## Finding the biaxial strain in the (100) plane at which MgHfTiO5 (Amm2) reaches a chosen density

Using the unnamed code with PBEsol, several runs were made to find the biaxial strain in the (100) plane at which MgHfTiO5 (Amm2) has a density of 5.81 g/cm³, allowing a difference of 0.01 g/cm³. Calculations can only be carried out at the following settings: -3, -2, -1 and 0 %.

A first run is made at 0 %, and it gives 5.60 g/cm³. Because stretching a crystal usually lowers its density, and the value at this point is too low, it makes sense to move to −2 %. This run gave 5.74 g/cm³. From the last two runs, a straight line would reach the target near −3.0 %. Since the nearest available setting is −3 %, the next run uses it and gives 5.81 g/cm³. This result is close enough to the target of 5.81 g/cm³, and the search stops after three runs.

Below, the runs are shown together in one table, in the same order as they were carried out.

| strain (%) | density (g/cm³) |
|---|---|
| 0 | 5.60 |
| −2 | 5.74 |
| −3 | 5.81 |